I sought the pressure at which the volume per atom of Ga2In4Sb3As3 (Amm2) reaches 24.4 Å³ within 0.1 Å³, using PET-MAD-S 1.6 calculations in UPET. Calculations can be carried out only at the following settings: 0, 1.5, 3, 4.5 and 6 GPa.

My first run used 0 GPa and gave a value of 24.8 Å³.

Given that pressure lowers the volume per atom, and that the value so far was too high, the appropriate next setting was 3 GPa. At this setting I found 23.5 Å³.

From a linear estimate through the last two points, the target should lie at roughly 0.9 GPa. I chose 1.5 GPa as the nearest available setting, which gave 24.1 Å³.

For the adjacent settings 0 GPa and 1.5 GPa, the results enclose 24.4 Å³ but remain outside the tolerance. I found the closest agreement for 1.5 GPa, with 24.1 Å³. Linear interpolation between 0 GPa and 1.5 GPa suggests that the target corresponds to about 0.9 GPa.